**K2LiVS4 (Fddd): the biaxial strain in the (001) plane that gives a chosen band gap**

Goal: the biaxial strain in the (001) plane at which the band gap of K2LiVS4 (Fddd) reaches 1.715 eV, within 0.009 eV. Calculations use PBEsol+U in VASP. The input structures had been relaxed with PBEsol first. The choice is limited to -2, -1, 0, +1 and +2 %. Runs at other settings are not possible.

The first run is at 0 %. It gives 1.780 eV. The value lies above the target. A second run at −1 % should show the direction. It gives 1.738 eV.

A straight line through the last two runs reaches the target at about −1.5 %. The nearest available setting is −2 %. It gives 1.691 eV. Result: no available setting fits. The target of 1.715 eV falls between −2 % and −1 %. Neither result is within the tolerance. Best result: −1 %, with 1.738 eV. A straight line between the two would hit the target near −1.5 %.